**Screening crystals that contain boron by band gap**

There are 10 crystals that contain boron to choose from. We want one whose band gap is 0.33 eV, to within 0.04 eV. The band gap is calculated for each candidate in turn, with GPAW at the PW91 level. The table below gives the known mean atomic mass of each candidate.

```
candidate,mean atomic mass (u)
GaBAs2 (P3m1),58
GaBP2 (P-4m2),36
GaBP2 (P3m1),36
LiBC (P6_3/mmc),10
CuBS2 (I-42d),35
InBAs2 (P3m1),69
LuAu2B2C (I4/mmm),100
LuNi2B2C (I4/mmm),54
BP (wurtzite),21
AlBAs2 (P3m1),47
```

For crystals that contain boron, earlier results link mean atomic mass and band gap. As the mean atomic mass rises, the band gap usually falls. The choice follows that link.

The search begins with GaBAs2, which gives 0.00 eV. The value falls short. GaBP2 (P-4m2) has a lower mean atomic mass, namely 36 u. We calculate it and get 0.32 eV. This crystal meets the target of 0.33 eV within the tolerance. We stop here, after two runs.